At which biaxial strain in the (0001) plane does the Poisson's ratio of Ge2TeS (R3m) reach 0.294, to within 0.010? Calculations with rev-vdW-DF2 in Quantum ESPRESSO 7.5 answer this. The available settings are -0.5, 0, +0.5 and +1 %, and no others.

First run at +0.5 %: the result is 0.264. That is too low, and one run does not show which way to go. A second run at +1 % gives 0.329. No available setting reaches 0.294 within the tolerance. The target sits between the neighbouring settings +0.5 % and +1 %, and a straight line between their results meets it at about +0.73 %. The nearer of the two is +0.5 %, which gives 0.264.